### Target band gap of BaSrHfTiO6 (I-4): determination of the biaxial strain in the (110) plane

At which biaxial strain in the (110) plane does the band gap of BaSrHfTiO6 (I-4) reach 4.043 eV, within 0.008 eV? Calculations with HSE06 in VASP 6.6.1 answer this. Before these calculations, each structure was relaxed with PBEsol. The choice of setting is restricted to -2, -1, 0, +1 and +2 %.

A first run at 0 % yields 4.132 eV. Too high, with no direction known from one run. A second run at -1 % gives 4.139 eV. The last step moved away from the target, so +1 %, on the other side, comes next: 4.048 eV. This meets the target within the tolerance, and no further runs are needed.

The table lists every run above in the order in which it was made.

| strain (%) | band gap (eV) |
|---|---|
| 0 | 4.132 |
| -1 | 4.139 |
| 1 | 4.048 |